## On the thickness of a film with (100) faces required for a given mean nearest-neighbour distance of Cs2CdCl4 (I4/mmm)

At what thickness of a film with (100) faces does the mean nearest-neighbour distance of Cs2CdCl4 (I4/mmm) reach 2.8767 Å, to within 0.0030 Å? This question is addressed here by calculations with PET-OMat-S in UPET. The set of settings at which calculations were possible is limited to 5.4, 8.1, 10.8 and 13.4 Å.

The starting point is 5.4 Å, for which the calculation returns 2.8365 Å. A value that is too low at an extreme setting leaves only one direction open. Accordingly, 10.8 Å was examined next, and it gave 2.8755 Å. Since this agrees with the target of 2.8767 Å to within the tolerance, the search concludes after two runs.